Tuning the lattice parameter c of Al3Cu3Ag2 (C2/m) by pressure

Runs with PBEsol in SIESTA determine at which pressure the lattice parameter c of Al3Cu3Ag2 (C2/m) comes to 5.6679 Å, within 0.0030 Å. The available settings are limited to 0, 2, 4 and 6 GPa.

Starting at 0 GPa gives 5.6912 Å. The current value is too high. It is known that pressure usually shortens the lattice parameters. The next setting is therefore 2 GPa, giving 5.6671 Å. This meets the target within the tolerance. The search ends after two runs.